Solution: tuning the minimum direct gap of Cs2TiCl6 (Fm-3m) through the pressure

Question: for which pressure is the minimum direct gap of Cs2TiCl6 (Fm-3m) equal to 2.49 eV, within 0.01 eV? I settle it with calculations at the TPSS level in Quantum ESPRESSO. I did not relax the structures again, as this had been done beforehand with r2SCAN. Only the following settings can be computed: 0, 2, 4 and 6 GPa.

My first calculation is at 6 GPa, and the result is 2.37 eV. I began with the setting at the end of the range. The value there is too low, so the remaining candidates all lie on one side, and I continue with 4 GPa, which gives 2.40 eV. The result improved but is not there yet, so I continue in the same direction to 2 GPa, finding 2.43 eV. The direction was right, the step too small, so I try 0 GPa further on, which gives 2.49 eV. That is close enough to the target of 2.49 eV, and I stop.